## A crystal with a chosen density among crystals that contain nitrogen

Among 12 crystals that contain nitrogen, which one has a density of 12.607 g/cm³ to within 0.300 g/cm³? I find out by calculating candidates one by one with PET-OMat-S, in UPET.

The table below gives the known mean atomic mass of all candidates.

| candidate | mean atomic mass (u) |
|---|---|
| Al3GaB2N6 (P3m1) | 21.4 |
| V3Zn3Ga2N2 (P-4m2) | 51.6 |
| WMoN2 (Imm2) | 77.0 |
| Zr4CN3 (Pm-3m) | 52.4 |
| Ga3AlN4 (P-43m) | 36.5 |
| CaMgHN (I-4m2) | 19.8 |
| Y9Sc2InN12 (C2/m) | 48.9 |
| ZrSn2N4 (Pm) | 55.0 |
| GaAl3N4 (P-43m) | 25.8 |
| Hf5SiN8 (I-4) | 73.8 |
| GaInAsN (I2_12_12_1) | 68.4 |
| Hf2TiCN2 (I4/mmm) | 74.1 |

For crystals that contain nitrogen, earlier results show that a higher density mostly comes with a higher mean atomic mass. This guides my choice among the candidates. V3Zn3Ga2N2 comes first and gives 6.096 g/cm³. The result stays under the target, so the next candidate should have a higher mean atomic mass. For WMoN2, with 77.0 u, I get 12.452 g/cm³. This crystal fits 12.607 g/cm³, and it ends the search after two runs.